We want the volume per atom of AuSn2Pb2 (Ccc2) to be 27.99 Å³, within 0.03 Å³. The question is which biaxial strain in the (001) plane gives this. Calculations with MACE-MPA-0 in MACE answer it. The runs can be done at -1, 0, +1 and +2 %. No other settings are possible.

First, a run at +2 %. This gives 28.63 Å³.

We have a value that is too high. It is known that stretching a crystal usually gives it more volume. This points to 0 % as the next setting. That run gives 28.19 Å³.

The last two runs define a straight line. On it, the target lies at roughly -0.9 %. The closest setting we can use is -1 %, which gives 27.98 Å³.

This meets the target of 27.99 Å³ within the tolerance. The search took three runs.